### Finding a crystal with a given minimum direct gap among crystals that contain tellurium

Of 10 crystals that contain tellurium, which reaches a minimum direct gap of 2.119 eV (tolerance 0.070 eV)? Each candidate is calculated in turn with PBEsol in VASP. Known formation energy per candidate, taken from previous calculations:

```
candidate,formation energy (eV/atom)
AgBiTeSe (R3m),-0.0757
MgCu2SiTe4 (I-4),-0.2185
Zn3HgTe2Se2 (Pm),-0.4219
K2TeO3 (P-3),-1.5628
LiScTe2 (R-3m),-1.1857
Pb5TeSe2S2 (R-3m),-0.5018
CaAl2Te4 (P-42m),-0.6184
Zn5CdTe5Se (P3m1),-0.4064
Cd3TeS2 (I-4m2),-0.5088
Mg5TeSeS3 (Imm2),-1.2313
```

Earlier results for crystals that contain tellurium show that a higher formation energy mostly goes with a smaller minimum direct gap. This guides the choice of the next candidate.

1. The first candidate, Cd3TeS2, gives 0.494 eV.
2. A lower formation energy should raise the result. Candidate LiScTe2 (−1.1857 eV/atom) gives 1.096 eV.
3. Being below the target, this result points to a crystal with a lower formation energy. K2TeO3, whose formation energy is −1.5628 eV/atom, gives 3.691 eV.
4. From a linear estimate the target lies at a formation energy of about −1.3344 eV/atom. Mg5TeSeS3, with −1.2313 eV/atom, comes nearest of those left and gives 1.951 eV.

End of search, four runs in total. By the results and the rule used to choose candidates, the formation energy sought lies between −1.5628 eV/atom and −1.2313 eV/atom. No untried candidate has a formation energy in this window. Closest: Mg5TeSeS3, with 1.951 eV.